From a pool of 8 crystals of space group Immm, one candidate at a time is calculated with rigid-ion Morse in LAMMPS, with the goal of finding a density of 6.313 g/cm³ to within 0.070 g/cm³. For each candidate, the mean atomic mass is available in advance and is shown below.

```json
[
  {"candidate": "Mg3Mn4O7", "mean atomic mass (u)": 28.9},
  {"candidate": "Zr2GeO6", "mean atomic mass (u)": 39.0},
  {"candidate": "Ti2GeSnO8", "mean atomic mass (u)": 34.6},
  {"candidate": "TiSn3O8", "mean atomic mass (u)": 44.3},
  {"candidate": "Zr3GeO8", "mean atomic mass (u)": 39.5},
  {"candidate": "ZrTiSi2O8", "mean atomic mass (u)": 26.9},
  {"candidate": "Zr2GeSnO8", "mean atomic mass (u)": 41.8},
  {"candidate": "ZrSn3O8", "mean atomic mass (u)": 47.9}
]
```

Previous results for crystals of space group Immm reveal a positive correlation: those with a higher mean atomic mass mostly exhibit a higher density. This informs the order of evaluation.

We begin with Mg3Mn4O7, for which the density is 4.647 g/cm³. The result is below the target, so TiSn3O8, with a higher mean atomic mass of 44.3 u, is calculated next and gives 6.351 g/cm³. This crystal thus satisfies the target, and the search ends after two runs in total.